Which of 9 crystals of space group R3m that contain nitrogen has a density of 4.0 g/cm³, to within 0.1 g/cm³? We calculate the density with SevenNet-0 in SevenNet 0.13.0, one candidate at a time. As a guide, the following table lists the mean atomic mass of each candidate, which is known beforehand.

| candidate | mean atomic mass (u) |
|---|---|
| Li2Zn2PN | 31.6 |
| ZnSiN2 | 30.4 |
| In5SbP2N2 | 78.6 |
| ZnSnN2 | 53.0 |
| TiNbCN | 41.7 |
| K2HN | 23.3 |
| In2AsN | 79.6 |
| HfTi2Nb2N5 | 53.0 |
| ZnGeN2 | 41.5 |

We choose with a rule drawn from earlier results for crystals of space group R3m that contain nitrogen: a higher mean atomic mass mostly means a higher density.

1. We start with HfTi2Nb2N5, whose density comes out as 8.3 g/cm³.
2. The value exceeds the target, so we turn to a crystal with a lower mean atomic mass. For K2HN, at 23.3 u, the result is 1.9 g/cm³.
3. From a straight line through the last two results, the target should lie at a mean atomic mass of about 33.0 u. Among the remaining crystals, Li2Zn2PN is closest with 31.6 u. Its result is 4.0 g/cm³.

That matches 4.0 g/cm³ within the tolerance, so this crystal is the one sought, found after three runs.